# Tuning the strain normal to the plane of Ti (hcp) through the biaxial strain in the (10-10) plane

To find the biaxial strain in the (10-10) plane for which the strain normal to the plane of Ti (hcp) equals -1.0 % within 0.2 %, we run a series of r2SCAN calculations in VASP. The calculations are limited to a fixed set of settings, namely -2.4, -1.2, +1.2 and +2.4 %.

At -1.2 %, the starting point, the result is 1.1 %. It is well established that a crystal that is stretched in a plane usually gets thinner across it. With the current value too high, the sensible next choice is +1.2 %, and it yields -1.0 %. This meets the tolerance, and the search ends here, having taken two runs in total.